Selecting a crystal by electron affinity from films with (110) faces

I searched 11 films with (110) faces for an electron affinity of 4.1 eV within 0.1 eV. The electron affinity of each candidate was computed individually with PBE in GPAW 26.7.0. I list below the band gap of the candidates, as known from earlier calculations.

```
candidate,crystal structure,film,band gap (eV)
AlSb(110),zinc blende,19.8 Å,0.70
HfTiO4(110),I4_1/amd,7.2 Å,3.03
CuBr(110),zinc blende,6.1 Å,1.16
MgSe(110),rock salt,11.7 Å,1.20
Sb4Te3Se3(110),C2/m,14.0 Å,0.61
SrCO3(110),Pnma,8.4 Å,3.12
LiMgAs(110),half-Heusler,4.4 Å,1.61
MgTe(110),zinc blende,4.6 Å,2.90
AlCuS2(110),I-42d,7.6 Å,1.79
CdPdO2(110),Pmna,7.0 Å,0.41
Rb2KCl3(110),–,"8 Å, Rb at the surface",4.12
```

In earlier results for films with (110) faces, those with a larger band gap mostly had a smaller electron affinity. I relied on this when choosing the next candidate.

A first calculation for Sb4Te3Se3(110) gave 4.4 eV.

This is too high, so I turned to a crystal with a larger band gap: MgSe(110), whose band gap is 1.20 eV. It gave 3.8 eV.

A straight line through the last two results put the target at a band gap of about 0.91 eV. Of the remaining candidates, AlSb(110) came nearest (0.70 eV) and gave 4.1 eV.

Its value matches the target of 4.1 eV within the tolerance, so this is the crystal I was looking for.